The task is to find a crystal with a density of 7.673 g/cm³, within 0.300 g/cm³, among 13 crystals of space group R-3m. Calculations run one by one with r2SCAN in the unnamed plane-wave code.

Each candidate's mean atomic mass is known in advance:

| candidate | mean atomic mass (u) |
|---|---|
| ScAlN2 | 25.0 |
| GaInP2 | 61.6 |
| CoPtO2 | 71.5 |
| TiGe | 60.2 |
| Sc2AsO | 45.2 |
| YFe3 | 64.1 |
| Sb3Te2 | 124.1 |
| Hf4NbN5 | 87.7 |
| Mg6As3P | 40.2 |
| YZrN2 | 52.0 |
| HfCo3 | 88.8 |
| GeSnN2 | 54.8 |
| Nb2GaC | 66.9 |

Among crystals of space group R-3m, a higher mean atomic mass mostly goes with a higher density. This is known from earlier results. The search uses it to pick candidates. The search starts with GeSnN2, which gives 7.035 g/cm³. The value is too low, so the search moves to a higher mean atomic mass. GaInP2 has 61.6 u, and its result is 5.468 g/cm³. GaInP2 went the wrong way. So the mean atomic mass alone does not decide the result. The search continues. Being below the target, the result points toward a higher mean atomic mass, so we calculate Hf4NbN5 (87.7 u) and find 12.738 g/cm³. Drawing a straight line through the last two results gives a mean atomic mass of about 69.5 u. CoPtO2, at 71.5 u, is the nearest candidate left. Its result is 11.603 g/cm³. The value is too high, so the search moves to a lower mean atomic mass. YFe3 has 64.1 u, and its result is 6.736 g/cm³. By a straight line through the last two points, the target lies at a mean atomic mass of about 65.5 u. The next pick is Nb2GaC (66.9 u), which gives 7.606 g/cm³. This is the crystal the search was for. The search ends.